Our aim was to locate the biaxial strain in the (0001) plane at which ZnCoAsBr (R3m) has a volume per atom of 19.8 Å³, allowing a deviation of 0.1 Å³, and we did this through a series of PBEsol calculations in VASP. Only the settings -2.4, -1.2, 0, +1.2 and +2.4 % were available for runs, and no values between them have been computed.

A first run at 0 % yielded 19.5 Å³. The value obtained so far was too low, and since stretching a crystal usually gives it more volume, the search moved to +1.2 %, which gave 19.8 Å³. Since this is within the tolerance, the search was complete.